Calculations with PET-OMat-S in UPET are used to identify which of 13 crystals of space group P3m1 has a maximum zone-centre phonon frequency without LO shift of 600.5 cm⁻¹, within 20.0 cm⁻¹. The candidates are treated one at a time.

For each candidate, the bulk modulus has been obtained in earlier calculations. These values are as follows.

| candidate | bulk modulus (GPa) |
|---|---|
| NbAl2Mo3N6 | 292.8 |
| HfNbRuN3 | 263.7 |
| MgZn5Se2S4 | 61.2 |
| HgPbTeSe | 30.0 |
| AgAuSn2 | 61.5 |
| Ag2PdSn | 77.0 |
| Ti2AlW2C3 | 209.3 |
| TaW3CN3 | 354.0 |
| Ni2AgIr3 | 224.6 |
| NbSnPbC | 58.8 |
| Cd7HgSe8 | 44.4 |
| CoNiSn | 147.2 |
| ZnCdHgSe3 | 45.9 |

In earlier results for crystals of space group P3m1, the bulk modulus and the maximum zone-centre phonon frequency without LO shift mostly rise together: a higher bulk modulus goes with a higher maximum zone-centre phonon frequency without LO shift. This is used to select candidates. The search begins with AgAuSn2, which gives 165.2 cm⁻¹. With the value too low, NbAl2Mo3N6 is chosen next for its higher bulk modulus of 292.8 GPa. Its result is 739.4 cm⁻¹. A straight line through the last two results puts the target at a bulk modulus of about 236.8 GPa. Of those left, Ni2AgIr3 comes nearest (224.6 GPa), and it gives 265.0 cm⁻¹. A straight line through the last two results puts the target at a bulk modulus of about 272.8 GPa. Of the remaining candidates, HfNbRuN3 comes nearest (263.7 GPa), and it gives 591.0 cm⁻¹. Having reached the target after four runs, the search ends with this crystal.